For ZnAlAsS (R3m), the volume per atom depends on the share of As replaced by P. The aim is a volume per atom of 20.0 Å³, within 0.1 Å³. We calculate it with PBEsol in GPAW. Only the settings 0, 33.3, 66.7 and 100 % can be computed. Values between them are not available.

At 66.7 %, the starting point, the value is 20.3 Å³. The value is above the target. The direction to move is not yet known, so we try 100 %. The result is 19.8 Å³. Neither 66.7 % nor 100 % gives a result within the tolerance, although the target of 20.0 Å³ lies between them. No other setting lies in between. The closest result is 19.8 Å³, from 100 %. A straight line between the two points meets the target near 87 %.